The question is this. Which of 11 crystals of space group I4/mmm has a longitudinal speed of sound of 5.01 km/s, within 0.20 km/s? The longitudinal speed of sound is calculated for one candidate at a time, with PBEsol in the unnamed plane-wave code. Each candidate's volume per atom is available from earlier calculations. These values appear in the table that follows.

```
candidate   volume per atom (Å³)
TiIr3                       14.2
Sc2PC2                      12.4
Ta2NbW5                     16.3
Ti3Pd2                      15.6
WMo8                        15.4
TaPd8                       14.7
Ta8Pd                       17.3
HfTi2N3                     10.1
Ba3In2O5F2                  16.5
CsAgO                       26.3
Ti2NbN3                      9.7
```

For crystals of space group I4/mmm, earlier results indicate that the volume per atom and the longitudinal speed of sound tend to move in opposite directions. This informs which candidate to try. The starting candidate is HfTi2N3. The value obtained is 7.79 km/s. This is too high. The next candidate should have a larger volume per atom. We take Ta2NbW5, with a volume per atom of 16.3 Å³. It gives 4.98 km/s. This crystal meets the requirement, and the search ends.